Target: a band gap of 4.462 eV, within 0.080 eV, among 13 crystals that contain cadmium. Each candidate is calculated in turn with HSE06 in VASP. The underlying structures come from a prior relaxation with PBE. Each candidate's mean atomic mass is already available, as listed below.

| candidate | mean atomic mass (u) |
|---|---|
| Cd5Te3Se2 (I-4m2) | 110.3 |
| Sc2In2CdHgC4 (P-4m2) | 68.1 |
| Mg3CdO4 (Pm-3m) | 31.2 |
| Mn6Cd2CN (P4/mmm) | 58.0 |
| Zn2CdS3 (I-4m2) | 56.6 |
| ZnCd2Te3 (I-4m2) | 112.2 |
| Y2CdS4 (spinel) | 59.8 |
| MgCdS2 (P3m1) | 50.2 |
| CdTiO3 (R-3) | 41.7 |
| ZnCd2S3 (P3m1) | 64.4 |
| CdHgS2 (R3m) | 94.3 |
| MgZnCd2Te4 (Cm) | 103.1 |
| MgCd2O3 (P3m1) | 49.5 |

Among crystals that contain cadmium, a higher mean atomic mass has mostly gone with a smaller band gap in earlier results. The search uses this as a guide.

ZnCd2Te3 comes first and gives 1.532 eV. To raise the result, CdTiO3 is chosen for its lower mean atomic mass of 41.7 u. It gives 4.514 eV. This crystal satisfies the target within tolerance and is the one sought.